This section searches for the pressure at which Rb2CuSbCl6 (P-3m1) has a minimum direct gap of 1.740 eV, within 0.009 eV. The runs use PBEsol in Quantum ESPRESSO 7.5. No values are stored for settings other than 0, 1.5, 3, 4.5 and 6 GPa.

At 0 GPa, the starting run gives 1.813 eV. Starting from an end of the range produced a value that was too high, so all remaining candidates lie on one side. Next in line is 3 GPa, with a result of 1.698 eV. Drawing a straight line through the last two results puts the target near 1.9 GPa. The closest setting on offer, 1.5 GPa, gives 1.744 eV. This is within the tolerance, so the search ends here.